**Determination of the pressure that gives Si3GeO8 (P3) a prescribed volume per atom**

The volume per atom of Si3GeO8 (P3) depends on the pressure. The setting at which it reaches 14.25 Å³, within 0.08 Å³, is located here by calculations with r2SCAN+D3(BJ) in VASP. It should be understood that results can be obtained solely at 0, 1.5, 3 and 6 GPa.

The initial run is made at 0 GPa. It gives 15.92 Å³.
The value obtained so far is too high. Since pressure lowers the volume per atom, the next run is made at 3 GPa, which gives 14.92 Å³.
A linear estimate from the last two results places the target near 5.0 GPa. The run is therefore made at 6 GPa, the closest setting available, and yields 14.25 Å³.
This value lies within the tolerance, so no further runs are needed.